The biaxial strain in the (001) plane at which the mean nearest-neighbour distance of Ta3CN2 (Imm2) reaches 2.0952 Å, within 0.0005 Å, is sought by calculations with PBEsol in VASP. No settings other than 0, +1, +2 and +3 % were considered in the runs.

Starting at 0 %, a value of 2.0861 Å is obtained. It is known that stretching a crystal usually moves its atoms apart. As the current value is too low, +2 % is run next and gives 2.0938 Å. The change was in the right direction but too small. A run further on, at +3 %, gives 2.0954 Å. With this, the tolerance is satisfied. In total, three runs were made.